We want a crystal among 12 crystals that contain magnesium whose band gap is 3.488 eV to within 0.100 eV. Each candidate is calculated separately with PBE+U in Quantum ESPRESSO 7.5. The crystal structures had been relaxed with PBE before these calculations. The candidates and their known mean atomic masses:

| candidate | structure | mean atomic mass (u) |
|---|---|---|
| MgZnSi2O6 | R3 | 24.18 |
| MgO | rock salt | 20.15 |
| YMg2NbO6 | Cc | 32.64 |
| MgSiO3 | R32 | 20.08 |
| Mg3HgS4 | Cm | 50.22 |
| MgHf2ZnO6 | R3 | 54.27 |
| Mg3Zn2O5 | C2/m | 28.37 |
| MgSc4ZnO8 | F-43m | 28.39 |
| Mg2ZnCdO4 | R3m | 36.30 |
| MgZnCd2Te4 | Cm | 103.11 |
| MgZnW2O8 | P2 | 48.78 |
| MgZnIn4O8 | F-43m | 48.35 |

In earlier results on crystals that contain magnesium, the band gap was mostly smaller for those with a higher mean atomic mass. This trend guides the choice.

MgZnW2O8 is calculated first and gives 3.118 eV. The last result is below the target, so MgZnIn4O8 follows, whose mean atomic mass of 48.35 u is lower. It yields 1.511 eV. MgZnIn4O8 goes against the rule of thumb, since its result lies further from the target. The mean atomic mass alone does not decide the outcome. To raise the value, the next choice has a lower mean atomic mass: MgO, with 20.15 u, giving 4.531 eV. By a linear estimate, the target corresponds to a mean atomic mass of about 29.89 u. The next candidate is MgSc4ZnO8, nearest at 28.39 u, which gives 3.597 eV. The result lies above the target. A crystal with a higher mean atomic mass comes next, YMg2NbO6 (32.64 u), and gives 3.504 eV. That matches the target of 3.488 eV, and the search among the crystals stops here.